Which biaxial strain in the (001) plane gives K3Sb (Fm-3m) a volume per atom of 37.560 Å³ within 0.040 Å³? Runs with PET-OMAD-S in UPET answer this. Runs are possible only at 0, +1.2, +2.4 and +3.6 %.

At 0 %: 36.792 Å³. +2.4 % comes next, because the value is too low and stretching a crystal usually gives it more volume. It yields 37.331 Å³. A straight line through the last two runs reaches the target at about +3.4 %. The nearest available setting, +3.6 %, gives 37.586 Å³. That matches 37.560 Å³ within tolerance, and the search stops here, after three runs.

Below are all runs, in the order they were made.

| strain (%) | volume per atom (Å³) |
|---|---|
| 0 | 36.792 |
| 2.4 | 37.331 |
| 3.6 | 37.586 |